### Which of the crystals of space group Pn-3m has the wanted mean nearest-neighbour distance

Here the question is which of 11 crystals of space group Pn-3m gives a mean nearest-neighbour distance of 2.851 Å. A deviation of 0.030 Å is allowed. The mean nearest-neighbour distance is calculated candidate by candidate, using MACE-MPA-0 in MACE.

Each candidate comes with a known mean atomic mass. The values are listed here.

```
candidate    mean atomic mass (u)
LiCu3O2                     38.26
In2O                        81.88
Li2O                         9.96
Sn3Bi2                     154.82
V2CoNi3Sn2                  71.79
Ag2O                        77.25
Ni3Cu2PdSn2                 80.88
Zr2HO3                      38.58
Zn3Bi2                     122.82
Mg3P2                       26.97
Sn3As2                     101.19
```

The choice is guided by earlier results. In crystals of space group Pn-3m, the mean atomic mass and the mean nearest-neighbour distance mostly rise together. A higher mean atomic mass points to a larger mean nearest-neighbour distance. The first calculation is for Sn3Bi2. It gives a mean nearest-neighbour distance of 3.179 Å. That is too high. So the next crystal should have a lower mean atomic mass. The choice is Zn3Bi2, with a mean atomic mass of 122.82 u. It gives 2.843 Å. This crystal meets the target of 2.851 Å. The search is complete.